Target: minimum direct gap of ScAl2InN4 (P3m1) equal to 3.76 eV, within 0.01 eV. The strain along [0001] under uniaxial stress needed is found from PBE0 calculations in PySCF 2.15.1. Relaxation of the structures had been done with PBEsol in advance. Runs are possible only at the following settings: -3, -2, -1 and 0 %.

The first run is made at -2 %. Result: 3.70 eV. Result too low. A second setting, 0 %, is tested to fix the direction. It gives 3.58 eV.

By a straight line through the two latest results, the target lies at about -3.0 %. The run at -3 %, nearest to it, gives 3.76 eV. The result lies within the tolerance of the target, so the search was ended after three runs.